Task: find which of 8 crystals of space group P3m1 that contain nitrogen has a density of 5.3 g/cm³, within 0.3 g/cm³. The density is calculated for one candidate at a time with LDA in Quantum ESPRESSO. The mean atomic mass is available for all candidates beforehand:

```
candidate   mean atomic mass (u)
ZrTiN2                        42
GaB2PN2                       25
TiWCN                         64
In3BN4                        51
TaWN                         126
Ga2InN3                       49
AlB2PN2                       18
Hf2TiNb3N6                    64
```

In earlier results on crystals of space group P3m1 that contain nitrogen, mean atomic masses and densities mostly rise together, a higher mean atomic mass going with a higher density. The search relies on this. Run 1: AlB2PN2, giving 3.2 g/cm³. Since the value is too low, the next candidate is ZrTiN2, whose mean atomic mass is higher (42 u). Result: 6.7 g/cm³. Linear estimate: mean atomic mass of about 32 u. Nearest remaining candidate: GaB2PN2 (25 u), giving 4.4 g/cm³. The search ended without a match. Based on the results so far and the search rule, the wanted crystal should have a mean atomic mass between 25 u and 42 u, but no untried candidate falls in that range. The closest result was that of GaB2PN2, at 4.4 g/cm³.